I want to know at what biaxial strain in the (100) plane the band gap of In2CdSe4 (I-4) comes to 0.92 eV, within 0.01 eV, and I determine this from PBE calculations run in VASP 6.6.1. For this check, calculations are possible at 0, +1.2, +2.4 and +3.6 % only, and I cannot add intermediate settings.

The first run, at 0 %, gives 0.96 eV. The first run was at the end of the setting range, and its value was too high. With only one direction left, I moved to +1.2 %, which gave 0.92 eV. That meets the target within tolerance. I ended the search after two runs.